# Biaxial strain in the (001) plane as a control on the minimum direct gap of ZrTiPb2O6 (P4mm)

Which biaxial strain in the (001) plane gives ZrTiPb2O6 (P4mm) a minimum direct gap of 2.32 eV, within 0.03 eV, is the question here, and calculations with LDA in Quantum ESPRESSO settle it. Only the settings -2.4, -1.2, 0, +1.2 and +2.4 % enter the calculations, so the answer must come from among them.

Starting at 0 %, we find 1.96 eV. We need a second point to find the direction, as the result is too low. At +1.2 %, the calculation yields 1.86 eV. Since the last step points in the wrong direction, the search switches to −1.2 % on the other side. It gives 2.10 eV. Drawing a straight line through the two latest results puts the target near −3.4 %. At −2.4 %, the closest setting on offer, the result is 2.31 eV. This meets the target of 2.32 eV within the tolerance, so no further runs are needed.